Our aim is to find the biaxial strain in the (0001) plane at which Sm (hcp) has a volume per atom of 34.02 Å³, within 0.07 Å³. To this end we carry out a series of PBEsol calculations in VASP 6.6.1. We should keep in mind that runs are possible only at -1.5, -1, -0.5 and 0 %.

Starting at 0 %, we obtain 34.50 Å³. We know that stretching a crystal usually gives it more volume. With the current value too high, this points us toward -1 %, and the run there gives 33.88 Å³. Because the target sits between the results at -1 % and 0 %, we next try -0.5 %, between those settings, and find 34.22 Å³. The search ends without a setting that hits the target. The results for the neighbouring settings -1 % and -0.5 % bracket 34.02 Å³, but neither lies within the tolerance. Interpolating linearly between them, the target would be reached at about -0.79 %, while the closest actual result is that of -1 %, 33.88 Å³.